## Finding the uniaxial strain along z at which ZnSe (zinc blende) has a given shortest interatomic distance

The task is to find the uniaxial strain along z at which ZnSe (zinc blende) has a shortest interatomic distance of 2.482 Å. A deviation of 0.002 Å is allowed. Each run is a calculation with PBE, done in the unnamed plane-wave code. Only the following settings can be computed: -3, -0.5, 0, +0.5 and +2.5 %.

We start at +2.5 %. The result is 2.503 Å.

The value so far is too high. We know that stretching a crystal usually moves its atoms apart. So the next setting is 0 %, on the side this points to. It gives 2.482 Å. The target of 2.482 Å is reached within the tolerance. The search ends after two runs.